Matching a wanted formation energy within a set of crystals that contain manganese

Among 10 crystals that contain manganese, one with a formation energy of -2.03 eV/atom, within 0.02 eV/atom, is sought. Calculations with PBE in GPAW are run one candidate at a time. Earlier calculations report the mean nearest-neighbour distance for all candidates. The values are collected in the following table.

```
candidate          mean nearest-neighbour distance (Å)
MnFePdPt (Pmmm)                                   2.70
V2Mn2O7 (C2/m)                                    1.81
ZrNbMn (Imma)                                     2.71
TiMnCo2 (Heusler)                                 2.53
MnFe2Ni8Pd (P4mm)                                 2.51
VMnP2 (P-3m1)                                     2.35
MnHgSeS (P3m1)                                    2.49
MnNiRhSi (F-43m)                                  2.54
Mn2GaAg4Sn (R-3m)                                 2.76
Mn3CoNi2P3 (Amm2)                                 2.25
```

For crystals that contain manganese, earlier results link the mean nearest-neighbour distance and the formation energy. A larger mean nearest-neighbour distance mostly means a higher formation energy. The choice of candidates follows this rule. First, MnNiRhSi is calculated. The result is -0.39 eV/atom. This is too high, so the next candidate has a smaller mean nearest-neighbour distance: V2Mn2O7, with 1.81 Å. It gives -2.02 eV/atom. This matches the target of -2.03 eV/atom. The search stops with this crystal.